The question is which strain along [001] under uniaxial stress brings the volume per atom of HfSi3Ge2N8 (Cm) to 10.063 Å³, within 0.008 Å³. Runs with PET-OMat-S in UPET 0.3.1 are used to find it. The search is restricted to 0, +0.8, +1.6 and +2.4 %, since runs are possible at these settings alone.

A first calculation is made at 0 %. It yields 9.948 Å³. The last result was too low. The correction follows from the fact that stretching a crystal usually gives it more volume. The next run was made at +1.6 %. This gave 10.058 Å³. This value is within the tolerance. The search ends after two runs.